Finding the biaxial strain in the (0001) plane at which the mean nearest-neighbour distance of NiS (NiAs type) is 2.334 Å, within 0.002 Å, took several PBEsol calculations in VASP 6.6.1, which I describe below. Bear in mind that the calculations can be set up at -1, 0, +1 and +2 % and at no other settings.

At -1 %, the first calculation came out at 2.331 Å.

Since the value was too low and stretching a crystal usually moves its atoms apart, the sensible next step was 0 %. It gave 2.340 Å. The search ended without a match. The target of 2.334 Å lies between the results for the neighbouring settings -1 % and 0 %, but neither comes within the tolerance. -1 % is the closer one, giving 2.331 Å. Interpolating linearly between the two, the target would be reached at about -0.7 %.